# Selection among crystals of space group Pmm2 that contain phosphorus by bulk modulus

To identify which of 13 crystals of space group Pmm2 that contain phosphorus has a bulk modulus of 59.48 GPa within 6.00 GPa, we compute the bulk modulus of individual candidates sequentially with PET-OMat-S in UPET.

Earlier calculations provide the volume per atom for every candidate, as summarised in the following table.

| candidate | volume per atom (Å³) |
|---|---|
| TaWMo2P4 | 14.899 |
| Al6Sb3As2P | 26.161 |
| AlBSbP | 19.392 |
| Ga6Sb5P | 28.320 |
| Al6Sb5P | 28.421 |
| Al5GaAs5P | 23.105 |
| Al5InAs4P2 | 23.485 |
| Na4Co4As3P | 17.362 |
| Al4As3P | 22.836 |
| In6AsP5 | 26.953 |
| TaNbAsP | 16.881 |
| In6Sb5P | 34.681 |
| Ga5InP6 | 21.725 |

For crystals of space group Pmm2 that contain phosphorus, prior data suggest that the volume per atom and the bulk modulus move in opposite directions: a larger volume per atom mostly coincides with a lower bulk modulus. This relation is used to guide the search. Calculation of the bulk modulus of Ga5InP6, the first candidate, gives 72.04 GPa. The value lies above the target. The next candidate, Al5GaAs5P, has a larger volume per atom of 23.105 Å³ and gives 68.16 GPa. A linear estimate from the two most recent results suggests a volume per atom of approximately 26.192 Å³. The nearest remaining candidate is Al6Sb3As2P, with 26.161 Å³, which yields 57.90 GPa. With this result, the desired crystal has been found after three runs in total.